## A screen of crystals of space group Pmc2_1 for a chosen band gap

Which of 14 crystals of space group Pmc2_1 has a band gap of 1.28 eV, within 0.05 eV? We calculate the band gap with LDA in GPAW, one candidate at a time. Before these calculations, the structures had been relaxed with rev-vdW-DF2.

For every candidate, we already know the mean atomic mass:

<table>
<tr><th>candidate</th><th>mean atomic mass (u)</th></tr>
<tr><td>GeSnSeS</td><td>76</td></tr>
<tr><td>TiWO5</td><td>45</td></tr>
<tr><td>WMoO6</td><td>47</td></tr>
<tr><td>GeSnTeS</td><td>88</td></tr>
<tr><td>Ge2TeS</td><td>76</td></tr>
<tr><td>HfWO5</td><td>63</td></tr>
<tr><td>PbSnS2</td><td>98</td></tr>
<tr><td>Sn2TeSe</td><td>111</td></tr>
<tr><td>GeSnO2</td><td>56</td></tr>
<tr><td>GeSnTe2</td><td>112</td></tr>
<tr><td>MoCl2O2</td><td>40</td></tr>
<tr><td>Sn2AsI</td><td>110</td></tr>
<tr><td>Pb2TeSe</td><td>155</td></tr>
<tr><td>WMoTe3S</td><td>116</td></tr>
</table>

We use a trend from earlier results. In crystals of space group Pmc2_1, the band gap is mostly smaller when the mean atomic mass is higher. The first candidate is HfWO5. Its band gap comes out at 0.93 eV. Below the target. Next candidate: MoCl2O2, with a lower mean atomic mass of 40 u. Result: 1.88 eV. A straight line through the last two results puts the target at a mean atomic mass of about 55 u. Of the remaining candidates, GeSnO2 comes nearest (56 u). It gives 0.66 eV. A straight line through the last two results reaches the target at a mean atomic mass near 48 u. The closest candidate still left is WMoO6 (47 u), which gives 1.29 eV. Done. WMoO6 has 1.29 eV, close enough to 1.28 eV. In total: four runs.